Target: band gap of 1.2 eV (tolerance 0.1 eV). Candidates: 8 crystals that contain zinc. Method: r2SCAN, the unnamed code, one candidate per run. The table lists the mean nearest-neighbour distance of every candidate, taken from earlier calculations.

| candidate | structure | mean nearest-neighbour distance (Å) |
|---|---|---|
| Mg2ZnAg | Heusler | 2.8434 |
| Zn8SO7 | P3m1 | 1.9925 |
| ZnBeCdTe3 | Cc | 2.5497 |
| Na4ZnHg3As4 | I-42m | 2.8093 |
| MgZnSiGeO6 | R3 | 1.8430 |
| Zn3CdSe4 | Pmm2 | 2.4785 |
| ZnCdSe2 | R3m | 2.5037 |
| TiZn | CsCl type | 2.7029 |

For crystals that contain zinc, earlier results indicate that the band gap is mostly smaller where the mean nearest-neighbour distance is larger. Candidates are selected accordingly. The first candidate is MgZnSiGeO6. Its band gap is 4.5 eV. Since the value is above the target, TiZn is chosen for its larger mean nearest-neighbour distance (2.7029 Å). Result: 0.0 eV. Linear estimate from the last two results: mean nearest-neighbour distance ≈ 2.4736 Å. Nearest remaining candidate: Zn3CdSe4 (2.4785 Å), result 1.5 eV. A straight line through the last two results puts the target at a mean nearest-neighbour distance of about 2.5234 Å. Of the candidates left, ZnCdSe2 comes nearest, at 2.5037 Å, and it gives 1.2 eV. The crystal sought has been found, after four runs.